The volume per atom of Si5SnC6 (P3m1) should reach 10.782 Å³, within 0.020 Å³. The biaxial strain in the (0001) plane needed for this is found by PBEsol calculations in GPAW. Only the settings -2.4, -1.6, -0.8 and 0 % are accessible to the calculations.

The run at −1.6 % comes first and gives 10.949 Å³.

The current value is too high, and stretching a crystal usually gives it more volume. The search therefore moves to −2.4 %, which yields 10.795 Å³.

The result meets the target of 10.782 Å³ within tolerance, so the search stops here, after two runs.